Searching over the biaxial strain in the (100) plane for a target volume per atom in Si2GeN4 (Pm)

Using VASP with PBE, we search for the biaxial strain in the (100) plane at which the volume per atom of Si2GeN4 (Pm) equals 11.13 Å³ within 0.03 Å³. Calculations are possible at -1.2, 0, +1.2 and +2.4 %, but not at any setting in between.

The first calculation is made at 0 % and gives 11.28 Å³. The current value is too high, and stretching a crystal usually gives it more volume. This points towards -1.2 %, where the result is 11.11 Å³. The target of 11.13 Å³ is met within the tolerance, and the search ends here. For exactly 11.13 Å³, interpolation between the runs gives about -1.06 %.